I looked for the biaxial strain in the (11-20) plane that gives ZrN (NiAs type) a density of 7.400 g/cm³, allowing 0.008 g/cm³ either way. The calculations use r2SCAN in VASP. The available runs cover -1.5, -1, -0.5 and 0 % and nothing in between.

At 0 % the result is 7.240 g/cm³. At this point the value was too low, and it is known that stretching a crystal usually lowers its density. Following that, I tried -0.5 %, which gave 7.293 g/cm³. By a linear estimate from the last two runs, the target lies near -1.51 %. I run the closest available setting, -1.5 %, and get 7.399 g/cm³. That is close enough, so no further runs were needed.